### Setting the density of TiRu3O8 (Immm) by varying the biaxial strain in the (001) plane

We ask at which biaxial strain in the (001) plane the density of TiRu3O8 (Immm) reaches 6.025 g/cm³, within 0.010 g/cm³. We answer this with PET-OMat-S calculations in UPET. Calculations are available only at -0.8, 0, +0.8 and +1.6 %.

We begin with 0 %, which gives 6.177 g/cm³. The current result is too high. It is known that stretching a crystal usually lowers its density. This points to +0.8 %, which yields 6.103 g/cm³.

A linear estimate from the last two runs points to about +1.64 %. We run the closest available setting, +1.6 %. This yields 6.030 g/cm³. It matches 6.025 g/cm³ within the tolerance. The search ends after three runs.